At which biaxial strain in the (001) plane does the volume per atom of Zn2Fe3Ni5 (P4/mmm) equal 11.56 Å³, within 0.01 Å³? The question is answered by PBE calculations in VASP. Runs are restricted to the settings -1.5, -0.75, 0, +0.75 and +1.5 %.

The first run, at 0 %, gives 11.63 Å³.

At this stage the result was too high. It is known that stretching a crystal usually gives it more volume. Accordingly, the search moved to -0.75 %, where the calculated value was 11.56 Å³.

This satisfies the tolerance. In total the search comprised two runs.